Among 13 crystals of space group P-62m that contain copper, we look for one with a formation energy of -0.35 eV/atom, to within 0.04 eV/atom. Each candidate is calculated in turn with PBE, using VASP. For each candidate the volume per atom is known from earlier calculations, and the values are as follows.

```
candidate	volume per atom (Å³)
Fe9Cu3C5	9.27
ZrNiCu	15.13
CoCuP	11.48
La3Zn12Ni2Cu	17.99
Co3Cu6Pt3B5	10.71
CaCuSi	18.67
ScCuSi	15.69
FeCuP	12.00
K5CuS3	32.79
LiCuSi	14.06
Al3CuTe2S3	28.38
ZrCuP	15.18
ZnCuSi	14.60
```

Earlier results for crystals of space group P-62m that contain copper show that those with a larger volume per atom mostly have a lower formation energy, and this guides the choice.

First we calculate ZrCuP and obtain -0.78 eV/atom. The value falls short, so we go to Fe9Cu3C5, whose volume per atom of 9.27 Å³ is smaller. We obtain 0.25 eV/atom. If we draw a straight line through the last two results, the target falls at a volume per atom of roughly 12.71 Å³. The closest candidate left is FeCuP, at 12.00 Å³, which yields -0.07 eV/atom. From a linear estimate based on the last two results, the target lies at a volume per atom of about 14.39 Å³. The nearest remaining candidate, ZnCuSi with 14.60 Å³, gives 0.16 eV/atom. With ZnCuSi, the value went the wrong way despite the rule of thumb. Evidently the volume per atom is not the only factor, and the search goes on. Since the value is too high, we pick a candidate with a larger volume per atom. That is ZrNiCu, at 15.13 Å³, which yields -0.33 eV/atom. The search is complete after five runs, since this crystal meets the requirement.